This memo tracks a search: for Si5SnN8 (Pm), what share of N replaced by O brings the lattice parameter b to 3.0034 Å within 0.0010 Å? Each run uses PET-OMat-S in UPET. The choice is restricted to the settings we can actually run, which are 0, 4.17, 6.25 and 12.5 %.

At 4.17 %, the first result is 3.0000 Å.

Too low so far. One run is not enough to know which way to go, so a second one at 12.5 % follows, giving 2.9826 Å.

Wrong direction. We turn around and run 0 %, which gives 3.0054 Å.

Between 0 % and 4.17 % the result crosses 3.0034 Å, but there is no setting in between, and neither end is close enough. We report 0 %, which gives 3.0054 Å. A linear estimate places the target near 1.5 %.